# Target elastic constant C11: candidates among crystals that contain magnesium

We search 12 crystals that contain magnesium for an elastic constant C11 of 365.2 GPa, allowing 10.0 GPa. The elastic constant C11 of each candidate is computed separately with WC in GPAW. The table lists the mean nearest-neighbour distance for each candidate, taken from earlier calculations.

<table>
<tr><th>candidate</th><th>mean nearest-neighbour distance (Å)</th></tr>
<tr><td>MgS (zinc blende)</td><td>2.45</td></tr>
<tr><td>Mg2Ge (antifluorite)</td><td>2.76</td></tr>
<tr><td>MgTe (zinc blende)</td><td>2.79</td></tr>
<tr><td>MgSe (zinc blende)</td><td>2.57</td></tr>
<tr><td>MgTiO3 (cubic perovskite)</td><td>2.06</td></tr>
<tr><td>Mg2Sn (antifluorite)</td><td>2.92</td></tr>
<tr><td>Mg3ZnO4 (Pm-3m)</td><td>2.12</td></tr>
<tr><td>LiMg (CsCl type)</td><td>2.97</td></tr>
<tr><td>Mg2C (antifluorite)</td><td>2.35</td></tr>
<tr><td>Mg2Si (antifluorite)</td><td>2.74</td></tr>
<tr><td>Mg2Pb (antifluorite)</td><td>2.96</td></tr>
<tr><td>MgTe (wurtzite)</td><td>2.79</td></tr>
</table>

The choice is guided by earlier results for crystals that contain magnesium: where the mean nearest-neighbour distance is larger, the elastic constant C11 is mostly lower. The calculation for LiMg, the first candidate, yields an elastic constant C11 of 35.1 GPa. The result falls short of the target. We move to a smaller mean nearest-neighbour distance and take MgTiO3 (2.06 Å), which yields 365.2 GPa. This is within the tolerance, so this crystal is the one sought.